## Determination of the biaxial strain in the (110) plane that yields a target in-plane stress in RbCl (CsCl type)

At which biaxial strain in the (110) plane does the in-plane stress of RbCl (CsCl type) attain 0.8 GPa, within a tolerance of 0.1 GPa? This question is addressed by rSCAN calculations in GPAW 26.7.0. Runs could be performed exclusively at -2.4, -1.2, +1.2 and +2.4 %, and no intermediate settings were considered.

The first run, at −1.2 %, gives −0.5 GPa.

The current value is too low. As more stretching needs more tensile stress, the appropriate next setting is +2.4 %, for which the calculation returned 0.8 GPa.

The result agrees with the target of 0.8 GPa within the tolerance, which concludes the search.